Searching crystals that contain caesium for a given band gap

Which of 12 crystals that contain caesium has a band gap of 6.8 eV, to within 0.3 eV? The band gap is calculated with G0W0@PBEsol in VASP 6.6.1, one candidate at a time. The structures had been relaxed beforehand with PBE.

The mean atomic mass of each candidate is already known and is listed below.

| candidate | mean atomic mass (u) |
|---|---|
| CsRbGeF6 (F-43m) | 45.0 |
| CsNbO3 (Amm2) | 54.8 |
| CsPbBr3 (cubic perovskite) | 116.0 |
| CsRbCl2O6 (R3m) | 38.5 |
| CsNbO3 (R3m) | 54.8 |
| CsKTeCl6 (F-43m) | 56.9 |
| CsI (CsCl type) | 129.9 |
| CsLiBrCl (P4/nmm) | 63.8 |
| CsSnBr3 (cubic perovskite) | 98.3 |
| Cs2Li2BrCl3 (P-4m2) | 58.2 |
| Cs2Sn2IBrCl4 (P4/mmm) | 85.2 |
| Cs2PtBr6 (Fm-3m) | 104.5 |

Earlier results for crystals that contain caesium show that those with a higher mean atomic mass mostly have a smaller band gap. This guides the choice here, though the rule is drawn from crystals that contain caesium only.

For Cs2PtBr6, the first candidate, the band gap is 3.5 eV. That is too low, so next comes a crystal with a lower mean atomic mass: CsLiBrCl, at 63.8 u. It gives 6.4 eV. Linear estimate from the last two results: a mean atomic mass of about 58.2 u. The closest remaining candidate is Cs2Li2BrCl3, at 58.2 u. It gives 6.9 eV. Having found the crystal that meets the target, the search stops after three runs.